At which biaxial strain in the (0001) plane does SiC4 (R3m) have a minimum direct gap of 2.29 eV, to within 0.04 eV? Calculations with PBE in VASP are used to answer this. Runs are possible only at the following settings: -2, -1, 0, +1 and +2 %.

The first run, at +2 %, gives 2.88 eV. Starting from an end setting gave a result that is too high. The search therefore proceeds in the one direction left open, to +1 %, where the result is 2.75 eV. The linear estimate through the last two points is about -2.5 %. At -2 %, the nearest setting available, the result is 2.22 eV. With the target between the values at -2 % and +1 %, a run at 0 % follows, giving 2.60 eV. Since -2 % and 0 % bracket the target, -1 % is tried next and gives 2.42 eV. Neither -2 % nor -1 % is close enough, although these neighbouring settings give results on either side of 2.29 eV. Of the two, -2 % is closer, at 2.22 eV. A linear estimate between them reaches the target at roughly -1.7 %.